Calculations with MACE-MPA-0 in MACE 0.3.16 are used to search 12 crystals of space group P2_13 that contain selenium for one whose formation energy comes to -0.328 eV/atom, allowing a deviation of 0.010 eV/atom, with one candidate calculated at a time.

The mean nearest-neighbour distance of each candidate, known from earlier calculations, is listed in the following table.

```json
[
  {"candidate": "PtSnSe", "mean nearest-neighbour distance (Å)": 2.6401},
  {"candidate": "NiSbSe", "mean nearest-neighbour distance (Å)": 2.5105},
  {"candidate": "NiSnSe", "mean nearest-neighbour distance (Å)": 2.4913},
  {"candidate": "RhSbSe", "mean nearest-neighbour distance (Å)": 2.5915},
  {"candidate": "PdSbSe", "mean nearest-neighbour distance (Å)": 2.6549},
  {"candidate": "PdSnSe", "mean nearest-neighbour distance (Å)": 2.6401},
  {"candidate": "IrSbSe", "mean nearest-neighbour distance (Å)": 2.5881},
  {"candidate": "PdSeS", "mean nearest-neighbour distance (Å)": 2.3478},
  {"candidate": "NbPdSe", "mean nearest-neighbour distance (Å)": 2.5334},
  {"candidate": "PdBiSe", "mean nearest-neighbour distance (Å)": 2.6915},
  {"candidate": "PdTeSe", "mean nearest-neighbour distance (Å)": 2.6765},
  {"candidate": "PdAsSe", "mean nearest-neighbour distance (Å)": 2.4833}
]
```

The choice of candidates is guided by earlier results for crystals of space group P2_13 that contain selenium, in which the formation energy is mostly lower where the mean nearest-neighbour distance is larger.

1. Starting with PtSnSe, the calculation gives a formation energy of -0.539 eV/atom.
2. The result lies below the target, so the next candidate should have a smaller mean nearest-neighbour distance. This is NiSnSe, whose mean nearest-neighbour distance is 2.4913 Å, and it yields -0.322 eV/atom.

This is accordingly the crystal that the search set out to find.